Which strain along [010] under uniaxial stress gives Ge4Se3S (Pm) a minimum direct gap of 2.38 eV within 0.01 eV? Runs with PBE0 in PySCF 2.15.1 answer this. Prior structure relaxation: r2SCAN+rVV10. Only the settings -2, -1, 0, +1 and +2 % are available for runs.

Starting at 0 %, the result is 2.26 eV.

The result is too low, but a single run does not give the direction. At -1 %: 2.21 eV.

A straight line through the last two runs reaches the target at about +2.4 %. The nearest available setting, +2 %, gives 2.38 eV.

That matches 2.38 eV within tolerance, and the search stops here, after three runs.